The task is to find, among 14 point defects in crystals that contain arsenic, a crystal with a change in volume per atom of -3.86 %, within 0.20 %. We calculate the change in volume per atom for one candidate after another, with r2SCAN in the unnamed plane-wave code. For reference, we list the distance to the site's neighbours of each candidate. These values come from earlier calculations.

\begin{tabular}{lrrr}
\hline
candidate & crystal structure & defect & mean distance to neighbours (Å) \\
\hline
Al2Ga2As3P & P-4m2 & C-doped, cell of 32 atoms & 2.01 \\
Al4Ga3As4N3 & Imm2 & 25\% Si & 2.45 \\
In5As4P & I-4 & 25\% Te & 2.93 \\
Ga2CuAsSe2 & I-4m2 & Bi-doped, cell of 30 atoms & 2.65 \\
Nb3AsP2 & C2 & Ge-doped, cell of 36 atoms & 2.61 \\
GaIn3AsP3 & Cm & Cd-doped, cell of 32 atoms & 2.55 \\
GaIn2Sb2As & Cm & Al-doped, cell of 36 atoms & 2.62 \\
Ga2InSbAs2 & Imm2 & Ge-doped, −1\% biaxial strain in the (001) plane, cell of 30 atoms & 2.55 \\
Ga2In5As5P2 & R3m & Pb-doped, cell of 56 atoms & 2.70 \\
Sr2As & I4/mmm & Bi-doped, cell of 30 atoms & 3.49 \\
AlGaSbAs & Pmm2 & C-doped, cell of 32 atoms & 2.03 \\
Al3BAs4 & P3m1 & C-doped, cell of 32 atoms & 1.99 \\
ZnIn2SnAs4 & I-42m & P-doped, cell of 32 atoms & 2.53 \\
Al2SbAs & Cm & 16.7\% Ge & 2.68 \\
\hline
\end{tabular}

To choose among the candidates, we use a trend seen in earlier results for point defects in crystals that contain arsenic: those with a larger distance to the site's neighbours mostly show a larger change in volume per atom.

For In5As4P with 25% Te, the first crystal we calculate, the change in volume per atom is 8.62 %. This is too high, so we turn to a crystal with a smaller distance to the site's neighbours: C-doped Al3BAs4, whose distance to the site's neighbours is 1.99 Å. It gives -4.63 %. A linear estimate gives a distance to the site's neighbours of about 2.04 Å. Among the remaining candidates, C-doped AlGaSbAs comes closest at 2.03 Å. It gives -3.91 %. This is close enough to the target, so we have found the crystal in question.